It is to be determined at which share of Ga replaced by Al the lattice parameter a of GaN (zinc blende) is 4.4404 Å, with a tolerance of 0.0060 Å. PET-OMAD-S calculations in UPET are used for this. The runs are limited to 0, 25, 50, 75 and 100 %, and no other settings can be calculated.

A first run was made at 75 %, giving 4.4087 Å. This value is too low, and from a single run the direction of the correction cannot be told, so a second run was made at 100 %. It gave 4.3790 Å. A straight line through the last two runs reaches the target at about 48 %. The nearest available setting, 50 %, was run next and gave 4.4383 Å. The result lies within the tolerance of the target, and no further runs are made. In total, three runs were required.